For SnAs (rock salt), the aim is a mean nearest-neighbour distance of 2.8587 Å, within 0.0030 Å. The question is what pressure gets there, and PET-MAD-S 1.6 calculations in UPET answer it. Runs are possible at 0, 1.5, 3 and 4.5 GPa, and at no other settings.

Starting at 0 GPa, the calculation gives 2.8806 Å.

It is well established that pressure usually brings the atoms closer together. Given that the current value is too high, 1.5 GPa is the natural next choice, and it yields 2.8604 Å. Close enough: the search is complete.